Goal: find the biaxial strain in the (0001) plane at which the maximum zone-centre phonon frequency without LO shift of LiAlO2 (R-3m) is 695 cm⁻¹, give or take 2 cm⁻¹. The calculations are done with PBE+D3(BJ) in Quantum ESPRESSO. Runs can only be done at the following settings: -1, 0, +1 and +2 %.

Starting at 0 %, we get 719 cm⁻¹.

The value is too high, but one run does not show the direction. We try +2 % next and get 694 cm⁻¹.

This falls inside the tolerance, so the search is finished.

Interpolating between the runs, we would expect exactly 695 cm⁻¹ at about +1.92 %.